Among 8 crystals of space group P2_1, one is sought whose density lies within 0.20 g/cm³ of 5.41 g/cm³. Each candidate is calculated in turn with PBE in the unnamed plane-wave code. The mean atomic mass of each candidate is already known and is listed below.

| candidate | mean atomic mass (u) |
|---|---|
| Pd2SiGe | 78.39 |
| Ni2SiGe | 54.53 |
| TiP2O7 | 22.18 |
| Mo2SiGe | 73.15 |
| YTaO4 | 55.64 |
| Pt2SiGe | 122.72 |
| CoIrGe2 | 99.10 |
| YNbO4 | 40.97 |

The choice is guided by earlier results for crystals of space group P2_1: in most of them, a higher mean atomic mass is accompanied by a higher density.

The first candidate is Ni2SiGe, and its density comes out at 7.28 g/cm³.

Too high. Moving to a lower mean atomic mass, the search takes YNbO4, whose mean atomic mass is 40.97 u, and obtains 5.54 g/cm³.

This crystal meets the target of 5.41 g/cm³, which concludes the search after two runs.